**Matching a target band gap across crystals of space group I-42d**

We search 12 crystals of space group I-42d for one with a band gap of 3.789 eV, within 0.100 eV, and calculate each candidate in turn with HSE06@PBE in GPAW 26.7.0. All structures come from a prior relaxation with PBEsol.

For each candidate we already know the mean atomic mass, as listed below.

| candidate | mean atomic mass (u) |
|---|---|
| MgHfN2 | 57.7 |
| MgZnO2 | 30.4 |
| ZnCN2 | 26.4 |
| MgGeN2 | 31.2 |
| CdGeP2 | 61.7 |
| NaInS2 | 50.5 |
| MgSiN2 | 20.1 |
| MgSiAs2 | 50.6 |
| MgSiSb2 | 74.0 |
| Hf2SiN4 | 63.0 |
| SiPb2N4 | 71.2 |
| MgSiP2 | 28.6 |

The choice of candidates follows earlier results for crystals of space group I-42d, in which those with a higher mean atomic mass mostly show a smaller band gap.

We start with MgSiAs2, which gives 1.753 eV. The result is too low. Next comes MgSiN2, whose mean atomic mass is lower at 20.1 u, and it yields 4.787 eV. Fitting a straight line to the last two results gives about 30.1 u for the mean atomic mass. The closest candidate left is MgZnO2 (30.4 u), which yields 3.788 eV. This is the crystal we look for, and no further candidates are needed.